The search covers 12 single layers and looks for an ionisation energy of 8.2 eV, allowing 0.1 eV. Candidates are calculated singly with r2SCAN, using GPAW 26.7.0. Before these calculations, the crystal structures had been relaxed with a different method, PBEsol.

Each candidate's band gap has been calculated before, and the table below summarizes these results.

| candidate | band gap (eV) |
|---|---|
| CrBr3 | 2.29 |
| ZrHf4TiS12 | 1.08 |
| MoS2 | 1.91 |
| ZnSnCl6 | 3.63 |
| SrBi2Te4 | 1.54 |
| Al2PBr | 0.77 |
| LiBiCl4 | 3.28 |
| MnI2 | 1.89 |
| PbS | 1.96 |
| ZrHfSe4 | 0.71 |
| InSe | 2.12 |
| TiCdCl6 | 2.40 |

Since, among single layers, the ionisation energy has mostly been higher where the band gap is larger, the workflow takes this into account when choosing the next candidate.

The search starts with CrBr3, and the calculation gives 6.9 eV. The result falls short of the target, so the search moves to LiBiCl4, whose band gap of 3.28 eV is larger. It gives 7.7 eV. With the last result too low, ZnSnCl6 is chosen next for its larger band gap of 3.63 eV. Its calculation gives 8.3 eV. This crystal is therefore the one the search was looking for, and the search ends after three runs.